Using PET-MAD-S 1.6 in UPET 0.3.1, I went through 13 crystals of space group R3m one at a time to find one with a Debye temperature of 656.99 K, allowing 20.00 K. The table below lists the volume per atom of each candidate, taken from earlier calculations.

```
candidate   volume per atom (Å³)
TiSiC2                    11.674
TiMoCN                    10.017
NbRe3Te4S4                22.146
In2CS                     20.904
Si3Ge4Sn3                 25.471
NaBiSeS                   25.483
HfWSiC                    14.028
Al3Ga2As5                 22.877
Pt4Te3SeS4                24.342
Mg3Pb5SeS7                23.533
MgHgS2                    24.388
AlInBi2                   35.198
In4Au3P7                  23.517
```

For crystals of space group R3m, a larger volume per atom had mostly gone with a lower Debye temperature in earlier results. I chose candidates with that in mind. The search began with In4Au3P7, for which I got 204.27 K. That was too low, so I took a crystal with a smaller volume per atom next: TiMoCN, with a volume per atom of 10.017 Å³. It gave 660.21 K. The result was within the tolerance, so the search among the crystals ended here after two runs.